For Al3SbAs2 (P3m1), the biaxial strain in the (0001) plane giving a mean nearest-neighbour distance of 2.4596 Å within 0.0020 Å is located with PBEsol+D3 calculations in GPAW. Calculations can be carried out only at -4.5, -3, -1.5 and 0 %.

A first run is made at 0 %, giving 2.4803 Å. It is known that stretching a crystal usually moves its atoms apart. With the current value too high, -1.5 % was therefore chosen next, and 2.4709 Å was obtained. A linear estimate from the last two runs puts the target near -3.3 %. At -3 %, the closest setting available, 2.4600 Å is obtained. The target of 2.4596 Å is thus met within the tolerance, and the search is concluded after three runs.